### A search among crystals that contain carbon for a given refractive index at 589 nm with excitons

The task is to identify which of 9 crystals that contain carbon has a refractive index at 589 nm with excitons within 0.030 of 1.989, calculating the refractive index at 589 nm with excitons with HSE06+BSE in VASP for one candidate at a time. The geometries come from a prior relaxation with HSE06.

Already available is the mean atomic mass of every candidate, as shown below.

| candidate | structure | mean atomic mass (u) |
|---|---|---|
| Na2CO3 | P6_3/mcm | 17.7 |
| MgCN2 | I-42d | 16.1 |
| CuCSN | R3m | 30.4 |
| ZnCN2 | I-42d | 26.4 |
| Mg2C3 | Pnnm | 16.9 |
| CN | Pnnm | 13.0 |
| GeC | P6_3mc | 42.3 |
| SiC2N4 | Pn-3m | 15.4 |
| CuCSN | P6_3mc | 30.4 |

Within crystals that contain carbon, earlier results link a higher mean atomic mass to a higher refractive index at 589 nm with excitons in most cases. Candidates are chosen with this in mind.

We start with CuCSN (R3m): 2.321. That is too high, so a crystal with a lower mean atomic mass comes next: ZnCN2, with a mean atomic mass of 26.4 u. It gives 1.979. This is the crystal the search was looking for.